**Searching among crystals that contain indium for a given volume per atom**

The task is to find, among 12 crystals that contain indium, a crystal with a volume per atom of 24.79 Å³, to within 0.70 Å³. Each candidate is calculated separately with PBE in VASP 6.6.1. The table below gives the mean atomic mass of each candidate, which is known in advance.

| candidate | mean atomic mass (u) |
|---|---|
| GaInO2 (C2) | 54.14 |
| Zn2InO (P4/mmm) | 65.39 |
| Cs4In (P-43m) | 129.29 |
| InSe2 (P6/mmm) | 90.92 |
| Ti2In (antifluorite) | 70.18 |
| In2Se (antifluorite) | 102.87 |
| InP3 (I4/mmm) | 51.94 |
| InRu3 (Pm-3n) | 104.51 |
| InB2As3 (P4/mmm) | 60.20 |
| InSb (P2_1/m) | 118.29 |
| InAs (P6_222) | 94.87 |
| InSbO2 (Pma2) | 67.14 |

For crystals that contain indium, earlier results suggest a pattern. Where the mean atomic mass is higher, the volume per atom is mostly larger as well. We let this guide the search.

The first candidate is Zn2InO, which gives 18.03 Å³. That is too low, so next we pick a crystal with a higher mean atomic mass: Ti2In, at 70.18 u. It gives 22.24 Å³. Too low. To bring the value up, we move to a higher mean atomic mass. The next candidate is InSe2 with 90.92 u, and it gives 25.74 Å³. In all, three runs were made, and none produced the crystal we were after. The rule that steered the search, read together with these results, places the wanted mean atomic mass between 70.18 u and 90.92 u. No untried candidate has a value there. The closest was InSe2, at 25.74 Å³.